The task is set for ZrNbN2 (P-6m2). At which strain along [11-20] under uniaxial stress does its volume per atom come to 11.46 Å³, within 0.01 Å³? Calculations with PBE in the unnamed plane-wave code are used to answer this. Available settings: 0, +1.5, +3 and +4.5 %. No other settings can be run.

First, 0 % is tried. It gives 11.37 Å³.

+1.5 % is chosen next. The reason is that the current value is too low and stretching a crystal usually gives it more volume. The run at +1.5 % gives 11.46 Å³. With this, the tolerance is met after two runs. No further runs are made.